Calculations with PBEsol, run in VASP, are used to locate the strain along [0001] under uniaxial stress at which the uniaxial stress of Al2WMoN4 (P3m1) comes to -5.91 GPa, with a tolerance of 0.70 GPa. Calculations are available at -1.5, -0.75, +0.75 and +1.5 % and at no other settings.

The first run, at -0.75 %, gives -3.32 GPa. It is known that more stretching needs more tensile stress. Given a value that is too high, the search turns to -1.5 %, where the result is -6.36 GPa. Here the result agrees with the target of -5.91 GPa to within the tolerance, and the search closes after two runs.